FeNi6Pt (Fm-3m): finding the strain along [111] under uniaxial stress for a given density

Problem: at which strain along [111] under uniaxial stress does the density of FeNi6Pt (Fm-3m) reach 10.78 g/cm³, to within 0.01 g/cm³? This is answered by calculations with MACE-MPA-0 in MACE 0.3.16. Calculations can only be run at the following settings: -4.5, -3, -1.5 and 0 %.

The first run, at 0 %, gives 10.63 g/cm³. The current result is too low. Given that stretching a crystal usually lowers its density, -1.5 % is the sensible next choice, and it yields 10.71 g/cm³. A straight line through the two latest results meets the target near -2.8 %, so the next run is at -3 %: 10.78 g/cm³. That is close enough to the target, so we stop here.

The runs described above are collected in the following table, in the order they were performed.

<table>
<tr><th>strain (%)</th><th>density (g/cm³)</th></tr>
<tr><td>0</td><td>10.63</td></tr>
<tr><td>-1.5</td><td>10.71</td></tr>
<tr><td>-3</td><td>10.78</td></tr>
</table>